## Ba3Ti2PbO9 (Amm2): adjusting pressure to obtain a required lattice parameter c

This brief records a search for the pressure that brings the lattice parameter c of Ba3Ti2PbO9 (Amm2) to 5.73 Å, to within 0.01 Å, using CHGNet 0.3.0 as implemented in the chgnet package. The admissible settings are limited to 0, 4, 8 and 16 GPa.

At 0 GPa, the initial calculation yields 5.89 Å. At this stage the result is too high. It is known that pressure usually shortens the lattice parameters. The search therefore moves to 4 GPa, where the value is 5.78 Å. The last step went in the right direction but not far enough, so 16 GPa is tried next. It gives 5.65 Å. A linear estimate from the last two results places the target near 8.6 GPa. At 8 GPa, the closest setting available, the value is 5.73 Å. The value is sufficiently close to the target of 5.73 Å, and the search is complete after four runs.